Which of 13 crystals that contain indium has an effective electron mass of 0.453 mₑ, within 0.010 mₑ? I calculate the effective electron mass with PBE in ABINIT, one candidate at a time.

From earlier calculations, I already have the band gap for every candidate:

```
candidate,band gap (eV)
YInN2 (R-3m),1.4
AlGa2InSe6 (Cm),0.5
Al3InN4 (P3m1),1.4
Ga7InAs3P5 (Cm),0.8
AlInO3 (R3c),2.3
AlGaInN3 (Cm),1.3
LuInO3 (R32),2.2
InAlN2 (P-4m2),1.1
ScIn3O6 (R3),2.0
GaInCdO4 (R3m),0.6
ScGaIn2O6 (R3),2.3
YScInN3 (P3m1),1.2
Ga3InB4O12 (R32),2.4
```

In earlier results for crystals that contain indium, the effective electron mass mostly rises with the band gap, so a larger band gap points to a larger effective electron mass. I picked candidates on that basis. Starting with LuInO3, I obtain an effective electron mass of 0.277 mₑ. Too low, so next comes Ga3InB4O12 with a larger band gap of 2.4 eV, giving 0.454 mₑ. So this crystal is the one I was looking for, found after two runs.